This section determines the biaxial strain in the (0001) plane for which MoTeS (P3m1) has a volume per atom of 21.50 Å³, with a tolerance of 0.02 Å³. The calculations were done with VASP at the rev-vdW-DF2 level. Permitted settings for the runs: 0, +0.5, +1 and +1.5 %.

At +1.5 %, the calculated value is 21.82 Å³. Stretching a crystal usually gives it more volume, and the value so far is too high. The next run accordingly uses +1 % and yields 21.66 Å³. A linear estimate from the last two points puts the target near +0.50 %. The run at +0.5 %, the closest available setting, gives 21.50 Å³. The result is within the tolerance, so no further runs are needed. Total: three runs.